We screen 8 crystals of space group Cm for a band gap of 1.75 eV, allowing 0.06 eV, with sequential MS2 calculations in VASP. The crystal structures come from a prior relaxation with PBEsol.

All candidates come with a known mean atomic mass, given in the following table.

| candidate | mean atomic mass (u) |
|---|---|
| HfCrAs4 | 88 |
| TaW2Mo2 | 148 |
| GaInAs2 | 84 |
| Sn4TeSe2S5 | 77 |
| NbW3CN3 | 87 |
| Al2InN3 | 35 |
| GaInN2 | 53 |
| GaInP2 | 62 |

The choice of candidates follows a trend seen in earlier results for crystals of space group Cm. In these, a higher mean atomic mass usually comes with a smaller band gap.

For Sn4TeSe2S5, the first candidate, the calculation gives 0.35 eV.

Since the result is too low, the next candidate has a lower mean atomic mass. Al2InN3 (35 u) gives 1.77 eV.

This crystal is therefore the one we look for, and the search ends.